### Finding the biaxial strain in the (001) plane that gives CsPbF3 (cubic perovskite) the right minimum direct gap

Calculations with HSE06@PBE in GPAW are used to track down the biaxial strain in the (001) plane at which the minimum direct gap of CsPbF3 (cubic perovskite) comes to 3.696 eV, allowing a margin of 0.020 eV. The crystal structures used here had previously been brought to equilibrium with PBEsol. Because runs can only be performed at -1.5, -0.75, 0, +0.75 and +1.5 %, the question comes down to choosing among these settings.

At 0 %, the opening run comes out at 3.654 eV. That is too low, but a single run does not reveal which way to go, so a second run follows at +0.75 %. It gives 3.697 eV. This is within the tolerance of the target value, so no further runs are needed. An interpolation between the runs puts the point of exactly 3.696 eV at roughly +0.733 %.